The goal is to find, among 11 crystals of four elements, a crystal whose minimum direct gap is 0.23 eV to within 0.04 eV. The minimum direct gap was computed with PBEsol in FLEUR, candidate by candidate. The atomic positions and cells were relaxed with rev-vdW-DF2 first, and the calculations here were run on those structures. The table lists the mean atomic mass of each candidate, which was known beforehand:

| candidate | mean atomic mass (u) |
|---|---|
| Sc2GeSb2Te7 (P-3m1) | 108.3 |
| GeBi2Sb2Te7 (P-3m1) | 135.6 |
| Sc2GeSb2S7 (P-3m1) | 52.5 |
| ScGe2SbTe5 (P3m1) | 105.6 |
| WMo3Te7Se (P3m1) | 120.3 |
| WMoTe3Se (P3m1) | 123.6 |
| GeSb2Te2S2 (R3m) | 90.8 |
| GePbI2Br2 (R-3m) | 115.6 |
| ZnGe2SnO4 (I4mm) | 49.2 |
| Sc2GeSb2Se7 (P-3m1) | 79.9 |
| SnBiSbTe4 (R3m) | 137.1 |

Looking at earlier results for crystals of four elements, those with a higher mean atomic mass tend to have a smaller minimum direct gap. I used that to pick candidates.

I started with WMoTe3Se, which gives 0.71 eV.

That's too high, so next is a crystal with a higher mean atomic mass: SnBiSbTe4, at 137.1 u. It gives 0.20 eV.

It's within the tolerance, so this is the one. Total: two runs.